### Search over strain along [111] under uniaxial stress for the target transverse strain of Si3SnC4 (P-43m)

The goal is the strain along [111] under uniaxial stress that brings the transverse strain of Si3SnC4 (P-43m) to 0.092 %, with a tolerance of 0.020 %. The runs use PBE in ABINIT. The search is limited to the settings -1.6, -0.8, +0.8 and +1.6 %.

We start at +0.8 % and obtain -0.094 %. Because a crystal that is stretched in one direction usually shrinks across it, a result that is too low points to -1.6 % as the next setting. That run gives 0.207 %. From a linear estimate on the last two points, the target lies at about -0.68 %. The run at the nearest setting, -0.8 %, gives 0.102 %. The target of 0.092 % is met within the tolerance, so no further run is needed.